Out of 12 crystals that contain silicon, we want the one with a band gap of 7.351 eV within 0.200 eV. The band gap comes from r2SCAN0 calculations in VASP, done candidate by candidate. We did not relax the structures again here. They come from an earlier relaxation with PBEsol.

Each candidate's mean atomic mass is known in advance and given below.

```
candidate,structure,mean atomic mass (u)
HfSiC2,R3m,57.65
SnSiO4,F-43m,35.13
Ti2Pt2SiGe,P-4m2,97.77
SiGe7,P3m1,67.06
Si3N4,P31c,20.04
Si3N4,Fd-3m,20.04
SiO2,P4_2/mnm,20.03
Si3GeO8,Pmmm,23.74
Ba4SiGe3O12,P1,49.36
HfSiO4,I4_1md,45.10
TiSiC2,R3m,24.99
SiGeO4,I4_1md,27.45
```

A useful guide for crystals that contain silicon: in earlier results, a higher mean atomic mass mostly came with a smaller band gap. We choose candidates with this in mind.

We begin with SnSiO4 and obtain 6.073 eV. Since we fell short, we look for a lower mean atomic mass. Si3N4 (P31c), at 20.04 u, gives 7.262 eV. That is within the tolerance, so this is the crystal we were looking for.